The search covers 11 crystals that contain molybdenum. Target: a formation energy of −2.85 eV/atom, within 0.09 eV/atom. Each candidate is calculated in turn, with r2SCAN in GPAW. Earlier calculations supply the mean nearest-neighbour distance for each candidate. The table below gives them.

```
candidate,structure,mean nearest-neighbour distance (Å)
TaNbMo2P4,Pmm2,2.4876
Cu5RhMo2,Amm2,2.5525
MgMoN2,P6_3/mmc,2.1251
Mo3Ge2PbC2,Cmm2,2.2077
HfMo2Si6,C222,2.5543
CaTiMoO6,P312,1.9676
Ga2Mo,P6_3/mmc,2.5195
Nb3Ru4Mo,Pmmm,2.7041
WMoO6,P4/mmm,1.8929
Ti3MoSi4,Pmmm,2.5736
ZrMoSiC,R3m,2.3006
```

The choice is guided by earlier results for crystals that contain molybdenum. There, a larger mean nearest-neighbour distance usually means a higher formation energy.

The search starts with Ti3MoSi4. The result is −0.42 eV/atom. That is too high. The next candidate has a smaller mean nearest-neighbour distance: CaTiMoO6, at 1.9676 Å. It gives −2.83 eV/atom. The result matches −2.85 eV/atom. This crystal is the answer.